Using PBEsol in Quantum ESPRESSO, we calculate the bulk modulus of 14 crystals that contain arsenic one at a time until one comes to 157.67 GPa, within 4.00 GPa. We already have the volume per atom for each candidate from previous calculations:

```
candidate,structure,volume per atom (Å³)
B5As2P3,R3m,12.38
BAs,zinc blende,13.65
Al3Sb2As,P3m1,26.97
BaMg2As2,P-3m1,26.48
Al3SbAsP,Imm2,23.92
Ga4SbAs2P,R3m,23.41
NiAs,NiAs type,13.96
SrMg2AsP,P3m1,23.64
Al3InSb2As2,Pmm2,27.11
Al4SbAsP2,Pmm2,22.98
Al3SbAs2,Imm2,24.83
In2AsP,I-42d,26.71
Sc2AsP,P4/mmm,18.95
Li2MgZnAs2,P-4m2,18.19
```

We choose with a rule drawn from earlier results for crystals that contain arsenic: a larger volume per atom mostly means a lower bulk modulus. The search begins with Al4SbAsP2, which gives 73.01 GPa. To bring the value up, we pick BAs, whose volume per atom of 13.65 Å³ is smaller. This yields 140.97 GPa. That is too low, so next we take a crystal with a smaller volume per atom: B5As2P3, whose volume per atom is 12.38 Å³. It gives 157.44 GPa. This result is within the tolerance of the target value, so the search stops, having needed three runs.